The task is to find which of 10 crystals of space group I4/mmm that contain oxygen has a maximum zone-centre phonon frequency without LO shift of 694 cm⁻¹, give or take 20 cm⁻¹. Each candidate is calculated in turn with MACE-MPA-0, using MACE.

For each of the candidates, the bulk modulus is known from previous calculations:

```json
[
  {"candidate": "Cs2Rb2Br2O", "bulk modulus (GPa)": 13.12},
  {"candidate": "Mg4MnO5", "bulk modulus (GPa)": 137.52},
  {"candidate": "Ca2ZnCl2O2", "bulk modulus (GPa)": 63.98},
  {"candidate": "TiTa2RuPb4O12", "bulk modulus (GPa)": 168.94},
  {"candidate": "TaNbAl2Pb4O12", "bulk modulus (GPa)": 167.74},
  {"candidate": "Li2Ta2CdO7", "bulk modulus (GPa)": 118.05},
  {"candidate": "Na5In3O4", "bulk modulus (GPa)": 40.11},
  {"candidate": "Ba3Au2O6", "bulk modulus (GPa)": 79.66},
  {"candidate": "Sc2SeO2", "bulk modulus (GPa)": 85.12},
  {"candidate": "Li2PbSb2O7", "bulk modulus (GPa)": 108.55}
]
```

Previous results for crystals of space group I4/mmm that contain oxygen point to a pattern. Those with a higher bulk modulus tend to have a higher maximum zone-centre phonon frequency without LO shift, and this pattern steers the search. The first candidate is TiTa2RuPb4O12, whose maximum zone-centre phonon frequency without LO shift comes out at 800 cm⁻¹. This is too high, so the next candidate should have a lower bulk modulus: Li2Ta2CdO7, with 118.05 GPa. It gives 762 cm⁻¹. Following a straight line through the latest pair of results gives a bulk modulus of about 26.98 GPa. At 40.11 GPa, Na5In3O4 is the closest candidate left, and it gives 411 cm⁻¹. A linear estimate from the two latest results suggests a bulk modulus of roughly 102.95 GPa. Among those not yet tried, Li2PbSb2O7 is nearest, with 108.55 GPa. Its result is 704 cm⁻¹. With this, the target of 694 cm⁻¹ is met within the tolerance, and the search among the crystals is over.